The question is at what biaxial strain in the (001) plane the in-plane stress of Cs2SnI6 (Fm-3m) reaches 0.10 GPa, to within 0.02 GPa. It is answered by calculations with PBEsol in the unnamed code. Only -1.5, -0.75, +0.75 and +1.5 % are on offer as run settings.

Starting at -1.5 %, the result is -0.24 GPa. +0.75 % was chosen next because more stretching needs more tensile stress and the last value was too low. It comes out at 0.09 GPa. That is near enough to 0.10 GPa. Search finished after two runs.